Here are 15 crystals that contain oxygen. We want one whose band gap comes to 2.7 eV, within 0.1 eV. Candidates are calculated one after another with WC in GPAW 26.7.0.

We already know the mean atomic mass of all candidates. Here it is:

```
candidate          structure  mean atomic mass (u)
W3MoO12                 I4mm                  52.5
YGaO3       cubic perovskite                  41.3
CdO                 wurtzite                  64.2
ScAl2InO6                 R3                  31.0
Rb3BrO                 Pm-3m                  70.5
ScAlO3                   R3c                  24.0
Ba3CdO4                 Amm2                  73.5
AlGaO3                   R32                  28.9
TeO2                P4_12_12                  53.2
GeO2                P4_12_12                  34.9
WO3                   P4/nmm                  58.0
AlGaO3                   R3c                  28.9
Al2CO                  I-42d                  20.5
TiGeO3      cubic perovskite                  33.7
BaZrSnPbO6             F-43m                  65.0
```

The choice of candidates draws on a trend seen in crystals that contain oxygen. There, a higher mean atomic mass mostly goes with a smaller band gap.

The search opens with ScAlO3. Its band gap is 4.7 eV. This is above the target. A candidate with a higher mean atomic mass should help, and W3MoO12 has one, at 52.5 u. Its result is 0.3 eV. Drawing a straight line through the last two results suggests a mean atomic mass of about 37.0 u. Next is GeO2, which comes nearest with 34.9 u. It returns 3.2 eV. The last two results define a straight line. It reaches the target at a mean atomic mass of roughly 37.9 u. YGaO3, at 41.3 u, is the nearest candidate left, and it gives 2.7 eV. This crystal is the one the search was looking for.